Calculations with PBE in FLEUR were used to find the pressure giving CdAg (CsCl type) a Fermi velocity of 14.69 ×10⁵ m/s, within 0.01 ×10⁵ m/s. Relaxation of the structures had been done with PBEsol, ahead of the calculations listed here. No runs were possible between or beyond the listed settings, which were 0, 1.5, 3 and 6 GPa.

At 0 GPa, the first run gave 14.63 ×10⁵ m/s.

After the first run at an extreme setting gave a value that was too low, the search was limited to settings on one side. The result for 1.5 GPa was 14.69 ×10⁵ m/s. This was close enough to 14.69 ×10⁵ m/s, and the search was closed after two runs.